The task: among 12 crystals that contain boron, find a crystal with a volume per atom of 18.3 Å³, within 0.4 Å³. VASP with PBEsol calculates one candidate after another. We start from the mean atomic mass of each candidate, which the table gives:

| candidate | structure | mean atomic mass (u) |
|---|---|---|
| B6As | R-3m | 19.97 |
| RhB2N3 | P-3m1 | 27.76 |
| GaBAs2 | R3m | 57.59 |
| Pd4B | Pmm2 | 87.30 |
| Si4B | Im-3m | 24.63 |
| BBi | CsCl type | 109.89 |
| BN | rock salt | 12.41 |
| BBi | wurtzite | 109.89 |
| BBi | rock salt | 109.89 |
| TiB3 | Cu3Au type | 20.07 |
| CaBeBC | P3m1 | 17.98 |
| BAs | CsCl type | 42.87 |

Among crystals that contain boron, a higher mean atomic mass mostly goes with a larger volume per atom, as earlier results show. The search uses this to choose its candidates.

1. Starting with CaBeBC, we find a volume per atom of 11.9 Å³.
2. The value falls short, so the search moves to a higher mean atomic mass. Pd4B, at 87.30 u, returns 14.0 Å³.
3. This is too low, so the next candidate has a higher mean atomic mass: BBi (CsCl type), with 109.89 u. It gives 18.4 Å³.

So the search ends here, with the crystal it looks for.